At which biaxial strain in the (0001) plane does the band gap of W2MoS6 (P3m1) reach 2.304 eV, within 0.030 eV? This section answers the question with PBE0@PBE calculations in GPAW. The structures used here come from an earlier relaxation with r2SCAN+D3(BJ), not with the method of the present calculations. Calculations are available at -3, -1.5, 0, +1.5 and +3 % and at no other settings.

The first run, at +3 %, gives 1.488 eV. The first run was made at an extreme setting, and the result was below the target. This leaves settings on one side only. We therefore try 0 % next and obtain 2.145 eV. The direction is right and the step too small. The next run, at -1.5 %, gives 2.225 eV. From the last two runs, a linear estimate gives about -3.0 %. The run at -3 %, the nearest setting available, yields 2.310 eV. That is close enough to 2.304 eV, and no further runs are needed.